Among 12 crystals that contain silver, one with a band gap within 0.100 eV of 1.768 eV is sought. Calculations are performed with HSE12s in VASP for a single candidate at a time. Structural relaxation was carried out beforehand with a different method, r2SCAN. For all candidates, the mean atomic mass is available in advance, as shown below.

| candidate | structure | mean atomic mass (u) |
|---|---|---|
| AgGaS2 | I-42d | 60.4 |
| CuAg | CsCl type | 85.7 |
| AgBO2 | I-42d | 37.7 |
| LiAl2AgO4 | P-6m2 | 29.1 |
| Ag3Sn | P6_3/mmc | 110.6 |
| GaAgTe2 | I-42d | 108.2 |
| Al2CuAgO4 | P-6m2 | 36.2 |
| Ag3Sn | Pmmn | 110.6 |
| SrAg2Se2 | P-3m1 | 92.3 |
| SrAg2S2 | P-3m1 | 73.5 |
| Al2AgAuO4 | P-6m2 | 52.9 |
| Cu5AgSn2 | Pmm2 | 82.9 |

In earlier results for crystals that contain silver, the crystals with a higher mean atomic mass mostly have a smaller band gap. The search makes use of this.

The search begins with Cu5AgSn2, which gives 0.000 eV.

As the result falls short of the target, the next candidate should have a lower mean atomic mass. AgBO2, at 37.7 u, is chosen and yields 3.220 eV.

According to a linear estimate based on the last two results, the target corresponds to a mean atomic mass of about 58.1 u. AgGaS2, at 60.4 u, is the closest candidate remaining and gives 2.434 eV.

A linear estimate from the last two results places the target near a mean atomic mass of 79.6 u. The nearest remaining candidate is SrAg2S2, with 73.5 u, which yields 1.974 eV.

No untried candidate has a mean atomic mass between 73.5 u and 82.9 u, which is the range indicated by the results so far and by the rule guiding the search. The search is therefore closed after four runs. The closest result was 1.974 eV, for SrAg2S2.